The strain along [010] under uniaxial stress is sought at which GeSnO4 (Cmmm) has a minimum direct gap of 0.87 eV, with a tolerance of 0.01 eV. Calculations with LDA in FLEUR decide the question. The atomic positions and cell shapes come from an earlier relaxation with PBEsol. Calculations are available only at the following settings: -1.2, 0, +1.2 and +2.4 %.

The first run, at 0 %, gives 0.93 eV. Result above target, direction unknown. Second run at -1.2 %: 0.98 eV.

The linear estimate based on the last two runs is +1.4 %. At +1.2 %, the nearest setting available, the result is 0.87 eV. The tolerance is met, and no further runs are needed. The search took three runs.